**A search for minimum direct gap among crystals that contain tin**

Which of 13 crystals that contain tin has a minimum direct gap of 0.51 eV, within 0.04 eV? The minimum direct gap is calculated with PBEsol in GPAW 26.7.0, one candidate at a time. Structure relaxation was done separately, with PBE+D3(BJ), ahead of the calculations reported here.

The table below gives the known mean atomic mass of each candidate.

| candidate | mean atomic mass (u) |
|---|---|
| Sn3Se5S (P3m1) | 87 |
| SnSeS (P3m1) | 77 |
| PtSnSe2S2 (P2/m) | 89 |
| ZnSnO3 (C2/m) | 46 |
| ZnCdSn2O4 (I4mm) | 60 |
| Sn4SeS7 (P3m1) | 65 |
| TiSn2Se2S4 (P-3m1) | 63 |
| SiSn3Se6S2 (P-3m1) | 77 |
| Sn5Se9S (P3m1) | 89 |
| Hf2SnSe6 (P-3m1) | 106 |
| SnPbI6 (R3) | 136 |
| SnCl4 (P2/c) | 52 |
| ZnSn3O4 (P4mm) | 61 |

For crystals that contain tin, earlier data suggest the mean atomic mass and the minimum direct gap mostly move in opposite directions: a higher mean atomic mass usually means a smaller minimum direct gap. This steers the search.

The search opens with Sn3Se5S, and the result is 0.73 eV.

That is too high, so a crystal with a higher mean atomic mass is next: PtSnSe2S2, whose mean atomic mass is 89 u. It gives 0.54 eV.

This is the crystal we were looking for, found after two runs.